Among 10 crystals of space group P-1, which one has a mean nearest-neighbour distance of 1.811 Å, within 0.020 Å? I find out with MACE-MPA-0 calculations in MACE, one crystal at a time.

I list the known mean atomic mass for each candidate here.

\begin{tabular}{lr}
\hline
candidate & mean atomic mass (u) \\
\hline
In2PO5 & 42.6 \\
SrCaMg2O8 & 25.4 \\
Nb2Cu3O8 & 38.8 \\
Cs2Na2SiO4 & 44.9 \\
Rb4SiO4 & 48.2 \\
Li3ScMo2As2O14 & 28.7 \\
Si2GeSnO8 & 31.3 \\
Zr2SiSnO8 & 38.1 \\
K4TiO4 & 29.8 \\
NaZnP2HO7 & 21.9 \\
\hline
\end{tabular}

In earlier results for crystals of space group P-1, the mean atomic mass and the mean nearest-neighbour distance mostly rise together: a higher mean atomic mass usually means a larger mean nearest-neighbour distance. I let this guide the search.

I begin the search with Nb2Cu3O8 and obtain 1.925 Å. The result is above the target. I therefore choose Si2GeSnO8, with a lower mean atomic mass of 31.3 u, and get 1.817 Å. That fits 1.811 Å within the tolerance, and the search ends after two runs.